## Screening crystals of space group P-6 that contain nitrogen by Young's modulus

We look for a crystal among 11 crystals of space group P-6 that contain nitrogen whose Young's modulus is 246 GPa, within 8 GPa. The Young's modulus is calculated with MACE-MPA-0, using MACE, for one candidate after the other.

From earlier calculations, the candidates have the following values of mean nearest-neighbour distance.

| candidate | mean nearest-neighbour distance (Å) |
|---|---|
| Hf3Ge3N8 | 1.92 |
| Zr3Si3N8 | 1.84 |
| TaMoN2 | 2.05 |
| Ti3CrW2N6 | 1.99 |
| Hf3Si3N8 | 1.83 |
| ZrTaN2 | 2.11 |
| Hf3Sn3P5N3 | 2.22 |
| TaNb5N6 | 2.08 |
| TaNbCN | 2.10 |
| Nb5VN6 | 2.07 |
| Ti3Si3N8 | 1.79 |

In earlier results for crystals of space group P-6 that contain nitrogen, the mean nearest-neighbour distance and the Young's modulus mostly rise together, so a larger mean nearest-neighbour distance points to a higher Young's modulus. This guides the choice.

1. We begin with Nb5VN6. Its Young's modulus comes out as 226 GPa.
2. The value falls short of the target, so we go to a larger mean nearest-neighbour distance. For TaNbCN (mean nearest-neighbour distance 2.10 Å), the result is 212 GPa.
3. Here the rule of thumb fails: the result for TaNbCN lies further from the target. Other things besides the mean nearest-neighbour distance matter, and we go on. Since the result is below the target, we look for a larger mean nearest-neighbour distance. ZrTaN2, at 2.11 Å, gives 242 GPa.

The search ends here, as this crystal matches what we were looking for.